Tuning the bulk modulus of GaBPN (P3m1) by biaxial strain in the (0001) plane

Calculations with PBEsol in Quantum ESPRESSO 7.5 were used to locate the biaxial strain in the (0001) plane at which the bulk modulus of GaBPN (P3m1) came to 147.8 GPa, within 4.0 GPa. Only the settings -3, -1.5, 0, +1.5 and +3 % were available for the calculations.

At 0 %, the initial run resulted in 167.1 GPa. With the value above the target and only one run available, the direction was unknown. A second run at +3 % gave 133.6 GPa. Drawing a straight line through the last two points gave an estimate of about +1.7 %. The nearest available setting was +1.5 %, which gave 149.9 GPa. The result was accordingly accepted as matching the target of 147.8 GPa, and the search was stopped.

The runs were performed in the sequence given in the following table.

| strain (%) | bulk modulus (GPa) |
|---|---|
| 0 | 167.1 |
| 3 | 133.6 |
| 1.5 | 149.9 |